The aim is to find the biaxial strain in the (10-10) plane at which TaVCN (P3m1) reaches a volume per atom of 10.42 Å³, to within 0.04 Å³. We use PET-OMat-S calculations, run in UPET 0.3.1. Calculations are only available at the following settings: 0, +1.5, +3 and +4.5 %.

The first run, at 0 %, gives 10.12 Å³. So far the result is too low. We know that stretching a crystal usually gives it more volume, and that points the search toward +1.5 %. The run with +1.5 % gave 10.34 Å³. The direction was right, the distance too short. A run further along at +4.5 % gives 10.79 Å³. The results at +1.5 % and +4.5 % bracket the target. We pick +3 %, between the two, and get 10.56 Å³. No available setting meets the target. The neighbouring settings +1.5 % and +3 % bracket 10.42 Å³, yet both miss the tolerance. Of the two, +1.5 % comes closest at 10.34 Å³, and linear interpolation puts the target at about +2.0 %.

To keep things easy to follow, all runs are collected below in the order they were done.

| strain (%) | volume per atom (Å³) |
|---|---|
| 0 | 10.12 |
| 1.5 | 10.34 |
| 4.5 | 10.79 |
| 3 | 10.56 |